### Which of the crystals that contain zinc has the wanted shear modulus

We search 11 crystals that contain zinc for one with a shear modulus of 59.6 GPa, within 0.9 GPa. One candidate at a time is calculated with SevenNet-l3i5 in SevenNet. From earlier calculations, the mean nearest-neighbour distance of every candidate is already known:

| candidate | structure | mean nearest-neighbour distance (Å) |
|---|---|---|
| Mg3ZnSe3S | P4/mmm | 2.696 |
| ZnCdHg2Te4 | I-42m | 2.759 |
| Zn2Cd2Te2SeS | Amm2 | 2.556 |
| Zn5TeS4 | I-4m2 | 2.402 |
| Zn2SeS | P-4m2 | 2.402 |
| Sc3ZnO | Pm-3m | 2.373 |
| Na4ZnTe2Cl2 | I4/mmm | 2.766 |
| Mg3ZnGe4O12 | C2 | 1.821 |
| MgZnRh4O8 | F-43m | 2.042 |
| Zn7HgS8 | Pm | 2.372 |
| Mn2ZnNi4Si | R-3m | 2.420 |

Earlier results for crystals that contain zinc show that those with a larger mean nearest-neighbour distance mostly have a lower shear modulus. This rule guides the choice of the next candidate. The first calculation is for Zn2SeS and gives 25.5 GPa. Too low. Following the rule of thumb, we pick Mg3ZnGe4O12, with a smaller mean nearest-neighbour distance of 1.821 Å. The result is 59.4 GPa. No further crystals need to be checked, because this result is within the tolerance. This crystal is the one that was looked for.